The goal is to find the biaxial strain in the (001) plane at which the strain normal to the plane for Bi2Sb2Te3Se3 (Cm) comes to 3.210 %, within 0.300 %. I ran PET-MAD-S 1.6+D3(BJ) calculations in UPET 0.3.1 at several settings. Keep in mind that runs are only possible at -3, -1.5, +1.5 and +3 %, so the answer has to be one of those settings.

First run: +3 %, giving -2.790 %. As the value is too low and a crystal that is stretched in a plane usually gets thinner across it, the search shifts to -1.5 %. That run gave 1.514 %. Going by a straight line through the previous two points, the target should be near -3.3 %. At -3 %, the nearest setting on offer, the result is 3.131 %. This one is inside the tolerance, which ends the search.

All of the runs mentioned so far are collected here, oldest first:

| strain (%) | normal strain (%) |
|---|---|
| 3 | -2.790 |
| -1.5 | 1.514 |
| -3 | 3.131 |